Which of the crystals that contain vanadium meets a set Young's modulus

The aim was to find which of 13 crystals that contain vanadium had a Young's modulus of 446.0 GPa, within 10.0 GPa. The Young's modulus was calculated for one candidate at a time with PET-OMat-S in UPET 0.3.1.

Earlier calculations had already given the volume per atom for every candidate. These values are shown in the table.

```
candidate            volume per atom (Å³)
LaVSO2 (P4/mmm)                      15.5
TaV4N5 (P-6m2)                        9.1
Ti3VAl6Ni2 (P2/m)                    14.5
TaNbV2C4 (C2/m)                      10.2
VW2Si5Ge (I4mm)                      13.7
Sr3VMnO8 (R3m)                       14.5
Ti2V2Si4As3P (I4mm)                  14.9
TaVC2 (R-3m)                         10.2
Li2ScVRh4 (R-3m)                     13.9
HfVMoC2 (R3m)                        12.1
V3Al2Mo3 (Pmm2)                      14.7
TiVSi2 (Pmmm)                        13.8
Nb2V3Mo3 (Pmm2)                      15.5
```

For crystals that contain vanadium, earlier results indicated that the Young's modulus was mostly lower when the volume per atom was larger. Candidates were picked on that basis. First, Ti2V2Si4As3P was calculated. Its Young's modulus came out as 234.4 GPa. Since the value fell short of the target, HfVMoC2 was chosen for its smaller volume per atom of 12.1 Å³. Its result was 296.8 GPa. Too low. A smaller volume per atom was sought, and TaNbV2C4, at 10.2 Å³, gave 439.1 GPa. It matched 446.0 GPa within the tolerance, which identified it as the crystal looked for. The search took three runs.